The volume per atom of LaFeSi (P4/nmm) is to be brought to 18.5 Å³, within 0.2 Å³, by choice of the pressure. Runs at several settings are calculated with PBEsol in the unnamed plane-wave code. Runs may be carried out at 0, 5, 10 and 15 GPa, and at no other settings.

First, 0 GPa is tried. This gives 19.2 Å³.

Because pressure lowers the volume per atom, a value that is too high indicates on which side the next setting should lie. The setting 10 GPa was taken and yielded 17.1 Å³.

The linear estimate from the last two runs is about 3.3 GPa. At 5 GPa, the closest setting available, 18.0 Å³ is obtained.

No available setting gives a result within the tolerance. The target of 18.5 Å³ lies between the results for the neighbouring settings 0 GPa and 5 GPa, but neither result is close enough. The closest is 5 GPa, with 18.0 Å³. A straight line between the two results reaches 18.5 Å³ at about 2.9 GPa.